The goal is a crystal with a density of 14.29 g/cm³, within 0.40 g/cm³. The candidates are 14 crystals that contain tantalum. We compute them one after another with HSE06 in the unnamed plane-wave code.

We list the candidates together with their known mean atomic masses.

```
candidate  structure  mean atomic mass (u)
La2TaNbS8         C2                 67.35
Ta3In         P4/mmm                164.42
Ta2C            Pnnm                124.64
TaRu            Cmmm                141.01
TaAlN         P4/nmm                 73.98
TiTaNb2C4       P3m1                 57.83
HfTaWC3         Imm2                 96.55
TaNbN2          Pmma                 75.47
ScTaN2      P6_3/mmc                 63.48
KBaTa2O6       Fm-3m                 63.43
TaNi6Si4       P-6m2                 58.68
Ba2TaAlO6      Fm-3m                 57.86
TaAl2W5        P-4m2                144.26
Y2TaP3O         Immm                 66.81
```

Among crystals that contain tantalum, those with a higher mean atomic mass mostly have a higher density, according to earlier results. The search uses this trend.

We compute La2TaNbS8 first and obtain 4.78 g/cm³. The result undershoots. A higher mean atomic mass should help, so we take Ta3In (164.42 u). It returns 14.61 g/cm³. The search is complete after two runs, as this crystal meets the target within the tolerance.